The task is to find a crystal with a formation energy of -2.969 eV/atom, within 0.100 eV/atom, among 11 crystals of three elements. Calculations run one by one with r2SCAN in VASP. For each candidate, the mean nearest-neighbour distance is already known from earlier calculations. The values are:

\begin{tabular}{lrr}
\hline
candidate & structure & mean nearest-neighbour distance (Å) \\
\hline
Al5As4P & Cm & 2.42 \\
Hf2SnO6 & P-3m1 & 2.18 \\
AgReO4 & I4\_1/a & 1.88 \\
CdWSe4 & Pnc2 & 2.52 \\
Ru3SnC & Pm-3m & 2.20 \\
TiSiO4 & Pmmm & 1.83 \\
W2MoN3 & P-6m2 & 2.17 \\
CaTiO3 & R3m & 2.00 \\
MgSnS3 & Cm & 2.50 \\
Nb2CrMo3 & R-3m & 2.69 \\
B3AsP2 & P3m1 & 1.97 \\
\hline
\end{tabular}

The search relies on earlier results for crystals of three elements. In these, the formation energy is mostly higher where the mean nearest-neighbour distance is larger. The first candidate is W2MoN3. Its formation energy comes out as -0.274 eV/atom. The result is above the target. AgReO4 has a smaller mean nearest-neighbour distance (1.88 Å) and is tried next. It gives -1.345 eV/atom. That is too high. Next comes a crystal with a smaller mean nearest-neighbour distance: TiSiO4, at 1.83 Å. It gives -3.030 eV/atom. This is the crystal the search was for. The search ends.